## The strain along [100] under uniaxial stress at which PdPtSn8 (C222) reaches a chosen volume per atom

The task is to find the strain along [100] under uniaxial stress at which the volume per atom of PdPtSn8 (C222) reaches 23.996 Å³, within 0.020 Å³. We answer it with r2SCAN calculations in VASP. Calculations are available only at -1.5, 0, +1.5 and +3 %, so the answer has to be chosen from among these settings.

The first run, at 0 %, gives 24.118 Å³.

The result up to now is too high. It is known that stretching a crystal usually gives it more volume, so the setting should be changed in that sense, and we therefore try −1.5 %, obtaining 24.001 Å³.

At −1.5 % we obtain 24.001 Å³, close enough to 23.996 Å³, so the search is complete after two runs.